# A screen of crystals of three elements for a desired density

Which of 8 crystals of three elements reaches a density of 3.497 g/cm³, within 0.200 g/cm³? To answer this, the density is calculated with PET-OMat-S in UPET, one candidate after another. The mean atomic mass of each candidate is already known and is listed in the table below.

| candidate | structure | mean atomic mass (u) |
|---|---|---|
| Mg2ZnN2 | P-3m1 | 28.4 |
| Mg3NiC4 | Immm | 22.5 |
| ScZrGa2 | Pmmm | 68.9 |
| Cd5Te2S3 | I-4m2 | 91.3 |
| TaVC2 | Imm2 | 64.0 |
| YRu2P2 | I4/mmm | 70.6 |
| ZnCdO2 | P-4m2 | 52.4 |
| Al8Ge5B | R-3m | 42.1 |

For crystals of three elements, earlier results indicate that a higher mean atomic mass mostly comes with a higher density. This relation is used to direct the search. The first crystal calculated is ScZrGa2, which gives 6.058 g/cm³. The result lies above the target, so the next candidate should have a lower mean atomic mass. This is Al8Ge5B, whose mean atomic mass is 42.1 u, and it yields 3.366 g/cm³. The search therefore ends with this crystal, which matches the target of 3.497 g/cm³ after two runs.